We look among 14 crystals of the CsCl type for one with an elastic constant C44 of 14.27 GPa, within 3.00 GPa. The elastic constant C44 is calculated for one candidate at a time, with r2SCAN in GPAW.

Known values of mean nearest-neighbour distance from earlier calculations:

\begin{tabular}{lr}
\hline
candidate & mean nearest-neighbour distance (Å) \\
\hline
MgAu & 2.8390 \\
LaIn & 3.4230 \\
LiHg & 2.8706 \\
BaHg & 3.6215 \\
RbAu & 3.5510 \\
HfZn & 2.8432 \\
AlRh & 2.5893 \\
YIn & 3.2447 \\
YZn & 3.0837 \\
GaAg & 2.8239 \\
CdPd & 2.8064 \\
ZnAu & 2.7357 \\
MgRh & 2.6851 \\
ZnCu & 2.5354 \\
\hline
\end{tabular}

In earlier results for crystals of the CsCl type, a lower elastic constant C44 mostly comes with a larger mean nearest-neighbour distance. Candidates are chosen with this in mind.

A first calculation, for AlRh, gives 116.92 GPa. Too high, so a crystal with a larger mean nearest-neighbour distance is tried: BaHg, at 3.6215 Å, which gives 16.36 GPa. This crystal matches the target of 14.27 GPa. No further candidates are needed.